## Finding a target density among crystals of space group Pm that contain nitrogen

Question: which of 8 crystals of space group Pm that contain nitrogen has a density of 15.6 g/cm³, within 0.3 g/cm³? The density is calculated with TPSS in VASP, one candidate at a time. The table gives the mean atomic mass, known for all candidates.

| candidate | mean atomic mass (u) |
|---|---|
| Al4GaInN6 | 31.38 |
| Al3Ga2InN6 | 34.94 |
| Ga5InN6 | 45.62 |
| Nb2W3C2N3 | 80.34 |
| Al5InN6 | 27.81 |
| AlGaIn2N4 | 47.80 |
| Ta2W3C2N3 | 97.95 |
| Al2Ga3InN6 | 38.50 |

Earlier results for crystals of space group Pm that contain nitrogen show a trend. Those with a higher mean atomic mass mostly have a higher density. This guides the choice. For Al2Ga3InN6, the first candidate, the calculation gives 5.4 g/cm³. The last result is too low. So a crystal with a higher mean atomic mass is next: Ta2W3C2N3, with 97.95 u. It gives 15.4 g/cm³. That is close enough to 15.6 g/cm³. This crystal is the answer.